Among 13 crystals of space group Pnma, I searched for a maximum zone-centre phonon frequency without LO shift of 784.2 cm⁻¹ within 60.0 cm⁻¹, running PBEsol in VASP for one candidate at a time.

Earlier calculations give the following volumes per atom for the candidates:

| candidate | volume per atom (Å³) |
|---|---|
| PdB | 10.2 |
| CaH2 | 11.4 |
| PtSi | 14.9 |
| PbI2 | 37.1 |
| MgGeO3 | 9.3 |
| Sr2Si | 32.1 |
| TiNiSi | 12.8 |
| AlHO2 | 7.3 |
| HfO2 | 9.7 |
| Sr2Pb | 37.6 |
| Sr2Sn | 36.6 |
| Sr2Ge | 32.5 |
| SrCO3 | 12.8 |

Previous results for crystals of space group Pnma say that a larger volume per atom mostly means a lower maximum zone-centre phonon frequency without LO shift, at least within this group. The search relies on that.

PtSi first: 405.3 cm⁻¹. That is below target. Next is MgGeO3, with a smaller volume per atom of 9.3 Å³. Result: 728.0 cm⁻¹. This crystal meets the target within the tolerance. Total: two runs.